Which strain along a shortest lattice vector under uniaxial stress brings the maximum atomic spin moment of VSe2 (single layer) to 0.80 μB? We accept results within 0.01 μB. Each run is done with ABINIT 10.8.3 at the PBE level. The list of possible settings is fixed: -3, -1.5, 0, +1.5 and +3 %. Runs at other settings are not possible.

Run 1 is at 0 % and gives 0.70 μB. The value is below the target. To find the direction, a second run is made at −3 %. The result is 0.62 μB. A linear estimate from the last two points puts the target near +3.8 %. We run +3 %, the closest setting. It gives 0.80 μB. This value is close enough to the target of 0.80 μB. The search took three runs.

The runs above are summed up in the next table. Rows follow the order of the runs.

```
strain (%)	max. spin moment of an atom (μB)
0	0.70
-3	0.62
3	0.80
```